9 crystals of four elements are candidates. Goal: elastic constant C13 30.70 GPa within 1.00 GPa. The elastic constant C13 of each is computed in turn with r2SCAN in GPAW.

For each candidate, the volume per atom is already available from earlier calculations. Values are listed below.

```
candidate   structure  volume per atom (Å³)
ZnCdHgS3         P3m1                  23.6
AlGaInSb3        P3m1                  30.9
Zn2InCuS4       I-42m                  20.3
ZnCd2Te2Se       P3m1                  30.6
Zn3HgSeS3        P3m1                  21.7
ZnCdHgTe3        P3m1                  32.9
CsNaHI           P4mm                  37.2
ZnCdHgSe3        P3m1                  27.0
Al4SbAsP2       P-42m                  23.2
```

Guide for the choice: in earlier results on crystals of four elements, those with a larger volume per atom mostly had a lower elastic constant C13.

1. Starting with ZnCdHgTe3, the calculation gives 27.84 GPa.
2. That is too low. Next comes a crystal with a smaller volume per atom: AlGaInSb3, at 30.9 Å³. It gives 26.37 GPa.
3. Against the rule of thumb, AlGaInSb3 lies further from the target. So volume per atom does not decide alone. The search goes on. To bring the result up, ZnCdHgSe3 is calculated next, with a smaller volume per atom of 27.0 Å³. It gives 38.55 GPa.
4. The last two results, joined by a straight line, place the target near a volume per atom of 29.5 Å³. ZnCd2Te2Se, with 30.6 Å³, is closest of those left. Result: 30.78 GPa.

This crystal matches the target of 30.70 GPa. The search ends after four runs.